We search for the biaxial strain in the (0001) plane that brings the mean nearest-neighbour distance of SiGe2Sn (P31m) to 2.472 Å within 0.003 Å, using PET-OMat-S in UPET. The available runs cover -3, -1.5, 0, +1.5 and +3 % and no settings in between.

At 0 %, the first run yields 2.486 Å. The current result is too high, and stretching a crystal usually moves its atoms apart. The search therefore tries −3 % next and obtains 2.456 Å. A straight line through the last two runs reaches the target at about −1.4 %. The nearest available setting is −1.5 %, which gives 2.471 Å. This is close enough to 2.472 Å to meet the tolerance, so no further runs follow.